Question: which of the 12 single layers has an ionisation energy of 5.382 eV, within 0.040 eV? The ionisation energy is calculated with WC in SIESTA, one candidate at a time. Structures: relaxed with PBEsol before these calculations.

Earlier calculations give the following values of band gap for the candidates.

```
candidate	band gap (eV)
SiP	1.7
Bi2Sb2Te2SeS3	1.1
Ge5SnSe8S4	0.2
ZrSnS4	0.2
BiSbTeSeS	1.0
WMo3Se8	1.6
Sn3Se4S2	0.9
WMoSe4	1.6
W3MoSe8	1.7
NiPO3	0.9
BiSbTeSe2	0.9
MgNiBr3Cl	0.9
```

In earlier results for single layers, the ionisation energy is mostly lower where the band gap is larger. This is used to select among the candidates.

First candidate: BiSbTeSeS, with an ionisation energy of 5.851 eV. Since the last result is too high, the next candidate has a larger band gap: WMo3Se8, at 1.6 eV, giving 5.417 eV. The result matches the target 5.382 eV, so this is the crystal looked for. The search stops after two runs.